For Y5Ge3 (P6_3/mcm), the task is to tune the pressure until the density is 5.59 g/cm³ to within 0.03 g/cm³. The calculations were done with PBEsol in the unnamed code. For reference, the setup only allows runs at -2, -1, 0, 0.3, 0.7, 1.5, 3, 5, 7.5 and 10 GPa.

The first run, at 0 GPa, gives 5.65 g/cm³.

As the value is too high and pressure raises the density, the search shifts to -2 GPa. That run gave 5.50 g/cm³.

A straight line through the last two runs hits the target at about -0.80 GPa. The nearest setting available is -1 GPa, which gives 5.58 g/cm³.

Good enough, as it's inside the tolerance, and the search ends there.